# Searching crystals of two elements for a given maximum zone-centre phonon frequency without LO shift

To find a crystal with a maximum zone-centre phonon frequency without LO shift of 806.46 cm⁻¹, within 20.00 cm⁻¹, candidates from a set of 10 crystals of two elements are calculated one by one. The calculations use rev-vdW-DF2 in VASP 6.6.1.

Earlier calculations give the volume per atom for every candidate, as shown in the following table.

\begin{tabular}{lrr}
\hline
candidate & structure & volume per atom (Å³) \\
\hline
LaIn3 & Cu3Au type & 26.977 \\
AlSe & C2/m & 25.744 \\
SnC & P-6m2 & 18.898 \\
AlS & R-3m & 21.860 \\
HfB2 & P6/mmm & 9.864 \\
ZnTe & R-3m & 28.079 \\
LiAl3 & Cu3Au type & 16.271 \\
InTe & P6\_3/mmc & 36.337 \\
HfS2 & CdI2 type & 21.960 \\
CuW & CsCl type & 13.777 \\
\hline
\end{tabular}

Within crystals of two elements, previous results show an opposite trend between the two properties: as the volume per atom increases, the maximum zone-centre phonon frequency without LO shift mostly decreases. The next candidate is chosen with this in mind.

The first candidate is CuW, and its maximum zone-centre phonon frequency without LO shift comes out as 201.47 cm⁻¹.

The last result is too low, so a crystal with a smaller volume per atom is next: HfB2, whose volume per atom is 9.864 Å³. It gives 805.01 cm⁻¹.

It matches the target of 806.46 cm⁻¹, so the search ends here.